The aim was a density of 8.013 g/cm³ for AuSn8Sb (C222), with a tolerance of 0.006 g/cm³, reached by varying the biaxial strain in the (001) plane. All runs were done in UPET 0.3.1 at the PET-OMAD-S level. Runs were available for -2.4, -1.6, -0.8 and 0 %, and only for these.

Starting at 0 %, the calculation returned 7.921 g/cm³.

-1.6 % was run next and gave 8.010 g/cm³. It lay on the side indicated by physics, since stretching a crystal usually lowers its density and the value so far had been too low.

The result lay within the tolerance of the target, so no further runs were made.